## Target volume per atom of Si (diamond): scan over share of Si replaced by C

Calculations with PBEsol in Quantum ESPRESSO 7.5 were used to find the share of Si replaced by C giving Si (diamond) a volume per atom of 5.299 Å³, within 0.500 Å³. Only the settings 0, 25, 62.5, 87.5 and 100 % were available for the runs.

A first run at 87.5 % gave 6.800 Å³.

The result exceeded the target, but a single run gave no direction. A second run at 25 % gave 14.534 Å³.

The last two runs, joined by a straight line, met the target near 100 %. The next run used 100 %, as near as was available, and gave 5.610 Å³.

The value lay within the tolerance, which ended the search.